Biaxial strain in the (0001) plane needed for a given density in AlInBiP (R3m)

At what biaxial strain in the (0001) plane is the density of AlInBiP (R3m) equal to 5.46 g/cm³, within 0.01 g/cm³? MACE-MPA-0 calculations in MACE give the answer. The search is limited to -4.5, -3, -1.5 and 0 %, as runs at other settings are not possible.

A run at −4.5 % yields 5.62 g/cm³.

The value so far is too high. Since stretching a crystal usually lowers its density, the next setting is −3 %. It gives 5.54 g/cm³.

A linear estimate from the last two runs puts the target near −1.5 %. The closest setting, −1.5 %, gives 5.45 g/cm³.

That result is close enough to 5.46 g/cm³. The search stops after three runs.